The biaxial strain in the (001) plane at which SiGeSn2O8 (Pm) reaches a target strain normal to the plane

We look for the biaxial strain in the (001) plane that brings the strain normal to the plane of SiGeSn2O8 (Pm) to 1.69 % within 0.20 %, calculating with SevenNet-0+D3(BJ) in SevenNet 0.13.0. Calculations are available only at the following settings: -1.5, -0.75, +0.75 and +1.5 %.

The first run, at +1.5 %, gives −1.82 %. So far the result is too low. It is known that a crystal that is stretched in a plane usually gets thinner across it. The search therefore continues with +0.75 %, and the calculation returns −0.92 %. A linear estimate from the last two points puts the target near −1.42 %, so the run is made at −1.5 %, the closest setting available, and gives 1.76 %. The deviation from the target is now within the tolerance. The search therefore ends after three runs.